We look among 12 films with (11-20) faces for one with an ionisation energy of 4.87 eV, to within 0.09 eV. Each candidate is calculated separately with r2SCAN in VASP 6.6.1.

Earlier calculations give the following values of mean nearest-neighbour distance for the candidates:

| candidate | crystal structure | film | mean nearest-neighbour distance (Å) |
|---|---|---|---|
| In3AsP2(11-20) | P3m1 | 6.3 Å | 2.5515 |
| Al2GaSb3(11-20) | P3m1 | 6.5 Å | 2.6594 |
| Pb2SeS(11-20) | R-3m | 8.6 Å | 2.7699 |
| Mg2Cd3Te5(11-20) | R3m | 9.2 Å | 2.7673 |
| BaAgAs(11-20) | P6_3/mmc | 4.5 Å | 2.7782 |
| CdSiTeC(11-20) | R3m | 3.9 Å | 2.0343 |
| B2PN(11-20) | R3m | 8.7 Å | 1.6326 |
| Ga2In3As5(11-20) | R3m | 4.2 Å | 2.4786 |
| NaInSe2(11-20) | R-3m | 6.0 Å | 2.6921 |
| MgPbSe2(11-20) | R-3m | 4.1 Å | 2.6246 |
| Ba2TlPCl2(11-20) | P-6m2 | 8.9 Å | 3.0233 |
| MgCdS2(11-20) | P3m1 | 8.2 Å | 2.4202 |

Among films with (11-20) faces, a larger mean nearest-neighbour distance has mostly gone with a lower ionisation energy in earlier results, and this guides which candidate to try next.

1. The first candidate is CdSiTeC(11-20), and its ionisation energy comes out at 5.51 eV.
2. Since the value is too high, the next choice is Ga2In3As5(11-20), whose mean nearest-neighbour distance of 2.4786 Å is larger. It yields 5.41 eV.
3. That is above the target, so the next candidate should have a larger mean nearest-neighbour distance: NaInSe2(11-20), whose mean nearest-neighbour distance is 2.6921 Å. It gives 4.91 eV.

This is close enough to the target, and the search among the candidates ends here after three runs.